The aim is to find, among 9 crystals that contain oxygen, one with a shear modulus of 30.0 GPa to within 2.0 GPa. I compute the shear modulus for one candidate at a time using SevenNet-0 in SevenNet 0.13.0.

Earlier calculations give the formation energy for each candidate, as summarised below.

```
candidate   structure  formation energy (eV/atom)
KMg3ZnAsO3       Amm2                     -1.5331
BaPbO3           Imma                     -1.7476
Li3Al2GaO6       C2/m                     -2.5017
TaNbB2O8         Pmma                     -2.6180
Ca2YRuO6         C2/m                     -2.4460
Al2BBiO6           C2                     -2.3822
La2ScAlO6        C2/m                     -3.4416
PbSbAsO6         P312                     -1.3732
Zn2GaNO2       Cmc2_1                     -1.1461
```

Since earlier results for crystals that contain oxygen mostly pair a higher formation energy with a lower shear modulus, I use the formation energy to pick which candidate to try. KMg3ZnAsO3 is calculated first and gives 21.5 GPa. The result falls short of the target. I therefore choose BaPbO3, whose formation energy is lower at -1.7476 eV/atom, and obtain 29.2 GPa. This crystal matches the target of 30.0 GPa within the tolerance, so it is the one I was looking for. The search took two runs.